At which biaxial strain in its plane does the mean nearest-neighbour distance of GeSn2Se6 (single layer) come to 2.6490 Å, within 0.0060 Å? Calculations with PBEsol in GPAW 26.7.0 are used to answer this. Results can be obtained for 0, +1.5, +3 and +6 %, and for no setting in between or beyond.

At 0 %, the first calculation gives 2.5980 Å. So far the result is too low. It is known that stretching a crystal usually moves its atoms apart. This points to +3 % as the next setting, and it gives 2.6293 Å. The linear estimate from the last two runs is about +4.9 %. The closest setting that can be run is +6 %, and it gives 2.6617 Å. No setting meets the target. +3 % and +6 % are neighbouring settings whose results bracket 2.6490 Å, but neither lies within the tolerance. The closer one is +6 %, with 2.6617 Å. A straight line between the two results reaches 2.6490 Å at about +4.8 %.